The maximum zone-centre phonon frequency without LO shift of Ni3Cu (Cu3Au type) should reach 300 cm⁻¹, within 1 cm⁻¹. The pressure needed for this is found from PBEsol calculations in VASP. Calculations are available only at the following settings: 0, 2, 4, 6 and 8 GPa.

At 0 GPa, the first run yields 294 cm⁻¹. Because the first setting lay at the limit of the range and the value came out too low, only one side is left to search. The run at 4 GPa gives 306 cm⁻¹. The last two runs, joined by a straight line, meet the target at about 2.0 GPa. The run at 2 GPa, the nearest available, gives 300 cm⁻¹. This is within the tolerance, which ends the search after three runs.